Using LDA in VASP, I searched for the biaxial strain in the (0001) plane at which Sc2AlGaO6 (P-6m2) has a band gap of 3.401 eV, to within 0.006 eV. The available runs cover -3, -2, -1 and 0 % and nothing in between.

The first run, at 0 %, gives 3.325 eV. My first run used a setting at one end of the available range, and the value came out too low. That left only the settings on one side. I ran −1 % next, and it gave 3.360 eV. From a straight line through the last two runs I expect the target near −2.2 %, so I go to −2 %, the closest available. The result is 3.398 eV. This lies close enough to the target of 3.401 eV, and I stopped after three runs.